Mean nearest-neighbour distance among crystals of space group P6_3/m

Out of 12 crystals of space group P6_3/m, which one has a mean nearest-neighbour distance of 2.69 Å (within 0.04 Å)? To find out, we calculated the mean nearest-neighbour distance for the candidates one after the other, using PBEsol in VASP. The known mean atomic mass values of the candidates are these:

```
candidate  mean atomic mass (u)
InH3O3                     23.7
Ge3As4                     73.9
Ga3NO3                     38.7
ScCl3                      37.8
Si3P4                      29.7
LaCl3                      61.3
InMo3Se3                   91.4
Ge3P4                      48.8
Ba4Ta2O9                   70.3
Sn3P4                      68.6
GdCl3                      65.9
Ge3Sb4                    100.7
```

Previous results for crystals of space group P6_3/m suggest that the mean atomic mass and the mean nearest-neighbour distance tend to rise together: a higher mean atomic mass mostly means a larger mean nearest-neighbour distance. We let this guide our choice.

1. We started with InH3O3, which gives 1.16 Å.
2. The value is below the target, so we picked Ge3Sb4, which has a higher mean atomic mass (100.7 u). Its result is 2.71 Å.

This matches 2.69 Å within the tolerance, so the search is over.